Using PBEsol in Quantum ESPRESSO 7.5, we look for the share of Si replaced by Ge at which Si3N4 (P6_3/m) has a formation energy of -1.247 eV/atom, give or take 0.050 eV/atom. In this workflow the setting can take the values 0, 33.3, 50, 83.3 and 100 % and nothing in between.

A first run at 83.3 % yields -0.362 eV/atom. This is above the target, and one run does not show which way to go, so a second run is made at 100 %. It gives -0.194 eV/atom. Since the last step went the wrong way, we switch to 50 % and get -0.713 eV/atom. The result moved toward the target without reaching it, so the next run goes further, to 33.3 %, and gives -0.896 eV/atom. A linear estimate based on the last two runs points to about 1 %. At 0 %, the closest setting available, we obtain -1.257 eV/atom. Since this is close enough to -1.247 eV/atom, within the tolerance, no further runs are needed. The search took five runs in total.